Here is how I searched 15 crystals of space group I-4m2 for a minimum optical phonon frequency of 51.2 cm⁻¹, within 5.0 cm⁻¹. The runs used PBEsol in the unnamed code, one candidate at a time.

These are the bulk moduli from earlier calculations, one per candidate.

```
candidate    bulk modulus (GPa)
CuAg2Sn                     107
SrCuAgGe2                    77
Si2GeSnC2                   126
Al2InAs2P                    71
ThGaSi                      109
HfPtRuSi2                   214
HfTi2TaN4                   307
NiPtSi                      209
HfNiRuSi2                   203
Mg2Zn2CdSe5                  55
HfPdRuSi2                   201
Cu2PtRh                     224
ZrTi2WC4                    290
PdSiGe                      113
BaMgGa3                      48
```

Earlier results help here. For crystals of space group I-4m2, those with a higher bulk modulus mostly show a higher minimum optical phonon frequency. So the bulk modulus guides the search.

1. The first candidate was HfNiRuSi2. Its minimum optical phonon frequency came out at 116.4 cm⁻¹.
2. That is too high, so I picked a crystal with a lower bulk modulus: SrCuAgGe2, at 77 GPa. It gave 53.2 cm⁻¹.

That matches 51.2 cm⁻¹ within the tolerance. This is the one. It took two runs.